**Tuning the volume per atom of Ti3VO8 (Cm) through the biaxial strain in the (001) plane**

The aim of this part of the work was to locate the biaxial strain in the (001) plane for which the volume per atom of Ti3VO8 (Cm) equals 12.36 Å³ within a tolerance of 0.02 Å³. The calculations were carried out with PET-OMat-S in UPET. Since runs are possible only at -1, 0, +1 and +2 %, the answer is restricted to these values.

An initial calculation at 0 % yields 12.21 Å³. It is known that stretching a crystal usually gives it more volume. As the current result was too low, this pointed to +2 % as the next setting, and the run there gave 12.50 Å³. From a linear estimate through the previous two runs, the target should lie at about +1.0 %. The closest setting that can be used is +1 %, and it gives 12.35 Å³. This is close enough to the target of 12.36 Å³ to fall within the tolerance, which ended the search.